The target here is a volume per atom of 16.112 Å³ for NbW2Mo2 (Fmmm), accepted within 0.030 Å³. Runs at different values of the biaxial strain in the (100) plane are calculated with PET-MAD-S 1.6 in UPET 0.3.1 until one meets it. The set of settings for which runs can be carried out is fixed to -1, 0, +1 and +2 %.

Starting at 0 %, the calculation returns 16.301 Å³. Because stretching a crystal usually gives it more volume, and the value so far is too high, the workflow moves to -1 %. This run gives 16.102 Å³. This result is within the tolerance, so the search ends here.